The aim is to find, among 10 crystals of two elements, one with a maximum zone-centre phonon frequency without LO shift of 462 cm⁻¹, within 20 cm⁻¹. Candidates are calculated one after another with PBEsol+D3(BJ) in GPAW. For each candidate, the mean atomic mass is already available:

```
candidate           mean atomic mass (u)
CdSe (wurtzite)                       96
LiAl (Fd-3m)                          17
LiCd (Fd-3m)                          60
BN (wurtzite)                         12
MgO (rock salt)                       20
LiGa (Fd-3m)                          38
LiAl3 (Cu3Au type)                    22
Ga4C (Pm-3m)                          58
GeO2 (rutile)                         35
LiZn (Fd-3m)                          36
```

For crystals of two elements, earlier results show that the maximum zone-centre phonon frequency without LO shift is mostly lower where the mean atomic mass is higher. This helps in choosing which candidate to try. First comes GeO2, with a maximum zone-centre phonon frequency without LO shift of 850 cm⁻¹. Since the value is too high, LiCd is chosen next for its higher mean atomic mass, 60 u. It gives 367 cm⁻¹. By a linear estimate from the last two results, the target lies near a mean atomic mass of 55 u. The closest candidate left is Ga4C (58 u). It gives 460 cm⁻¹. This crystal is the one that was looked for, and the search ends after three runs.